### Finding the pressure at which Si2GeO6 (C222) reaches a given density

The problem is to find the pressure at which the density of Si2GeO6 (C222) reaches 2.943 g/cm³, within 0.010 g/cm³. Calculations with PBEsol in VASP are used to answer it. Calculations are available only at the following settings: 0, 3, 6 and 12 GPa.

The first run, at 0 GPa, gives 2.830 g/cm³. Because pressure raises the density, a result that is too low tells us on which side of the current setting to look. The next run uses 6 GPa and yields 2.974 g/cm³. The target lies between the results at 0 GPa and 6 GPa. We therefore try 3 GPa, which lies between them, and obtain 2.902 g/cm³. The search ends without a suitable setting. The results for 3 GPa and 6 GPa, which are adjacent settings, lie on either side of 2.943 g/cm³, yet neither is within the tolerance. Of the two, 6 GPa comes closest, giving 2.974 g/cm³. Interpolating linearly between them, one would reach the target at about 4.7 GPa.